The question was at which biaxial strain in the (001) plane the strain normal to the plane of VC (rock salt) reaches 0.691 %, within 0.090 %. We answered it with SCAN calculations in VASP. Only the settings -2, -1, +1 and +2 % were available for the runs.

A first run was made at -1 % and gave 0.351 %.

Because a crystal that is stretched in a plane usually gets thinner across it and the last result was too low, the next setting followed directly: -2 %. Its run gave 0.723 %. With that, the target was met and the search was closed.